At which biaxial strain in the (001) plane does the mean nearest-neighbour distance of CrNi2Mo (P4/mmm) come to 2.504 Å, within 0.002 Å? I settle this with PET-MAD-S 1.6 calculations in UPET. My calculations are restricted to the settings -2.4, -1.2, 0, +1.2 and +2.4 %, so I cannot evaluate any value in between.

The first run, at 0 %, gives 2.498 Å. The last run left the value too low. Given that stretching a crystal usually moves its atoms apart, the next setting should be +2.4 %. With it I get 2.510 Å.

I estimate the target at about +1.2 % with a straight line through the previous two runs. Running at +1.2 %, the nearest setting, I obtain 2.505 Å. This is within the tolerance, so I stop here.